Our goal is a crystal with a band gap of 3.79 eV, within 0.10 eV, chosen from 13 crystals of four elements. The calculations use r2SCAN+rVV10 in VASP 6.6.1, and we run them for one candidate at a time. These calculations did not relax the structures themselves. The structures had already been relaxed with r2SCAN.

To guide the search, we can use the mean atomic mass, which is known for all candidates. Here it is:

```
candidate            mean atomic mass (u)
Ti2TaMoSi4 (Pmm2)                      61
SrCaTi2O6 (Imm2)                       32
TiTaNbC3 (I4mm)                        60
Sc2TiBiO6 (R3)                         44
ScP2S4I (P4/mmm)                       45
ZrTi2VO8 (Cm)                          30
In4TeSe2S (Cm)                         97
K2CaSiO4 (I-42m)                       26
CaSn2PbO6 (P4/mmm)                     58
TaNbVC3 (P3m1)                         60
TiNb4CN4 (C2/m)                        49
Sr2LaHfO6 (Fm-3m)                      59
Sr3HfTi2O9 (P4/mmm)                    45
```

Earlier results for crystals of four elements show that those with a higher mean atomic mass mostly have a smaller band gap. We can use this to guide our choice among the candidates.

First we take Sr3HfTi2O9, for which the band gap is 2.19 eV.

Too low. So the next pick has a lower mean atomic mass. K2CaSiO4, with 26 u, gives 3.86 eV.

That is within the tolerance, which means we have found the crystal we wanted.